For SrCaSn (Pnma), we search for the share of Sn replaced by Ge that yields a mean nearest-neighbour distance of 3.164 Å within 0.008 Å, running vdW-DF-C09 calculations in SIESTA 5.4.2. We restrict the runs to 0, 25, 50, 75 and 100 %, and no intermediate settings are computed.

At 25 %, the first calculation yields 3.202 Å. The value lies above the target. One run alone does not reveal the direction, so we try 50 % next and obtain 3.166 Å. This meets the target of 3.164 Å within the tolerance, so no further runs are needed.